The task is to find which of 10 films with (10-11) faces has an ionisation energy of 5.0 eV, to within 0.1 eV. Calculations with HSE06 in VASP 6.6.1 give the ionisation energy of one candidate at a time. Before these calculations, the crystal structures had been relaxed with PBEsol.

Earlier calculations give the band gap of each candidate, as the table below lists.

```
candidate,crystal structure,film,band gap (eV)
SiO2(10-11),–,"14 Å, O at the surface",3.9
Si6SO11(10-11),–,"14 Å, S at the surface",2.4
Mg3P2(10-11),P-3m1,12.5 Å,2.1
TiO2(10-11),P3_221,3.9 Å,4.3
Ag6TeO6(10-11),R-3,10.0 Å,1.2
Si6SeO11(10-11),–,"14 Å, Se at the surface",2.5
Na3Sb(10-11),P6_3/mmc,8.3 Å,0.8
TiZnO3(10-11),R-3,8.4 Å,4.4
Ge(10-11),P6_3/mmc,"7.6 Å, H-capped",1.8
Sc2O3(10-11),R-3c,8.8 Å,5.0
```

The search draws on a trend among films with (10-11) faces: in earlier results, those with a larger band gap mostly show a higher ionisation energy.

The search starts with Sc2O3(10-11), whose ionisation energy comes out at 6.6 eV. That is too high, so the next candidate has a smaller band gap: TiO2(10-11), at 4.3 eV. It gives 8.5 eV. The result for TiO2(10-11) moves away from the target, against the rule of thumb, so the band gap is not all that matters. The search goes on. Since the value is too high, the search moves to Na3Sb(10-11), whose band gap is smaller at 0.8 eV. Its result is 3.1 eV. The last two results, joined by a straight line, reach the target at a band gap of about 2.0 eV. Next comes Mg3P2(10-11), the closest left at 2.1 eV, which gives 6.0 eV. The linear estimate from the two latest results points to a band gap near 1.7 eV. The closest remaining candidate is Ge(10-11), at 1.8 eV, which yields 5.0 eV. This crystal fits the target of 5.0 eV, and the search concludes after five runs in total.